**Density among crystals of space group Pmmn**

We looked for a crystal among 14 crystals of space group Pmmn whose density is 16.1 g/cm³, with a tolerance of 0.4 g/cm³. Each candidate was calculated in turn with LDA in SIESTA.

The known mean atomic mass values of the candidates are these:

```
candidate,mean atomic mass (u)
AgAu,152.42
CdPbS2,95.93
WMoSe4,99.28
VPdPt,117.48
VMoS4,45.86
ZrBrN,61.71
Rb3AuGe4,92.99
Ag3Sn,110.58
Al4CuIr,60.62
Cs3AuGe4,110.78
AgPt,151.48
Hg2TeS,140.21
AlCo3,50.95
NiSi,43.39
```

Earlier results for crystals of space group Pmmn show that those with a higher mean atomic mass mostly have a higher density. We used this to guide which candidate to try.

We started with ZrBrN, which gives 5.0 g/cm³. Since this is too low, the next candidate should have a higher mean atomic mass. We chose AgPt (151.48 u) and got 16.3 g/cm³. This matches 16.1 g/cm³ within the tolerance, so the search is over.